Which biaxial strain in the (0001) plane brings the maximum zone-centre phonon frequency without LO shift of SnSeS (P6_3mc) to 300.20 cm⁻¹, within 1.00 cm⁻¹? Calculations with rev-vdW-DF2, done in VASP, settle this. The available settings are 0, +1, +2 and +3 %. No other setting can be run.

Start at +3 %. The run gives 289.03 cm⁻¹. The value from the first run is too low. That run used an extreme setting, so only one direction is left. We take +2 % next. The result is 296.30 cm⁻¹. The last two runs define a straight line. It meets the target near +1.5 %. The closest setting is +1 %, which gives 303.35 cm⁻¹. Between +1 % and +2 % there is no further setting. The target 300.20 cm⁻¹ lies between their results. Neither is within the tolerance. We report +1 % as the closest, with 303.35 cm⁻¹. A straight line through the two results gives about +1.4 %.